# Which biaxial strain in the (110) plane gives GaSb (zinc blende) the longitudinal speed of sound we want?

At which biaxial strain in the (110) plane does the longitudinal speed of sound of GaSb (zinc blende) reach 4.136 km/s, within 0.008 km/s? I answer this with PBEsol calculations in Quantum ESPRESSO. I can only run the calculations at -1, 0, +1 and +2 %, so the answer must be picked from these settings.

My first run, at +2 %, gives 3.972 km/s.

Because the first setting was already the last one available in its direction, a value that is too low leaves me with one side to search. I pick +1 % and obtain 4.018 km/s.

A straight line through the last two runs reaches the target at about -1.6 %. The nearest setting available is -1 %, and it gives 4.139 km/s.

This meets the target of 4.136 km/s within the tolerance, and the search stops.

Here are all of these runs in one table, in the order I carried them out.

```
strain (%)  longitudinal speed of sound (km/s)
2                                        3.972
1                                        4.018
-1                                       4.139
```